The aim is to find the pressure at which HfSnS4 (P-4m2) has a lattice parameter a of 4.2545 Å, to within 0.0030 Å. Each run uses PBEsol in VASP. Results can be obtained at 0, 1.5, 3 and 6 GPa, but not at intermediate settings.

At 0 GPa, the starting point, the result is 4.3227 Å. It is established that pressure usually shortens the lattice parameters. With the value so far too high, the search continues at 1.5 GPa. The result is 4.3045 Å. The last two runs, joined by a straight line, meet the target near 5.6 GPa. Of the available settings, 6 GPa is closest. It gives 4.2549 Å. This is within the tolerance, and the search ends.

For reference, the runs are tabulated below in the sequence in which they were carried out.

| pressure (GPa) | a (Å) |
|---|---|
| 0 | 4.3227 |
| 1.5 | 4.3045 |
| 6 | 4.2549 |